Sought: the biaxial strain in the (010) plane at which Si2GeO6 (C222) has an in-plane stress of -3.82 GPa, within 0.40 GPa. Calculations with r2SCAN in GPAW. The available settings are limited to -2, -1, +1 and +2 %.

Run 1 at +2 %: 3.68 GPa.

The value so far is too high. Since more stretching needs more tensile stress, the next setting is +1 %, which gives 1.84 GPa.

A straight line through the last two runs reaches the target at about -2.1 %. The nearest available setting, -2 %, gives -3.65 GPa.

That matches -3.82 GPa within tolerance, and the search stops here, after three runs.